Fe2PBr (R-3m): adjusting pressure to reach a given lattice parameter c

The task in this entry is to find the pressure at which the lattice parameter c of Fe2PBr (R-3m) comes to 17.029 Å, with a tolerance of 0.030 Å. I use revTPSS in VASP. I can only run calculations at the following settings: 0, 3, 6 and 9 GPa.

At 9 GPa the result is 16.692 Å. The value so far is too low. Since pressure usually shortens the lattice parameters, I move to 6 GPa, which gives 16.846 Å. Drawing a straight line through the two latest results, I expect the target at roughly 2.4 GPa. The nearest setting I can use is 3 GPa. It gives 17.018 Å. The result falls inside the tolerance, and I stop the search at this point.